The aim was a density of 6.080 g/cm³ for EuS (rock salt), within 0.005 g/cm³, by adjusting the strain along [111] under uniaxial stress. All runs were PET-OMat-S calculations in UPET. We can run at -1.6, -0.8, 0, +0.8 and +1.6 %, but not at anything in between or beyond those.

I started at 0 %, which gave 6.042 g/cm³. So far the value had come out too low. As stretching a crystal usually lowers its density, the sensible next step was -0.8 %, and that run gave 6.066 g/cm³. Drawing a straight line through the last two results gives about -1.27 % for the target. The closest setting I could use was -1.6 %, and there the result was 6.089 g/cm³. None of the available settings gets within the tolerance. The target of 6.080 g/cm³ sits between the results for -1.6 % and -0.8 %, adjacent settings, and the better of them is -1.6 % with 6.089 g/cm³. A linear interpolation suggests the target would be reached at about -1.29 %.